The aim is to find the biaxial strain in the (0001) plane at which Mg2ZnO3 (P-6m2) has a band gap of 3.817 eV, to within 0.006 eV. Each run uses mBJ in VASP. Relaxation of the structures was done separately, with r2SCAN, before the present calculations. Runs can be performed at -1, -0.5, 0, +0.5 and +1 % and at no other settings.

Run one is made at 0 % and gives 3.880 eV. This is too high, and one run does not show which direction to take. A second run at −0.5 % gives 3.926 eV. By a linear estimate from the two most recent runs, the target lies at about +0.68 %. At +0.5 %, the nearest available setting, the result is 3.835 eV. The target has not yet been reached in this direction, so +1 %, further along, is tried next and gives 3.819 eV. This is within the tolerance, and the search ends.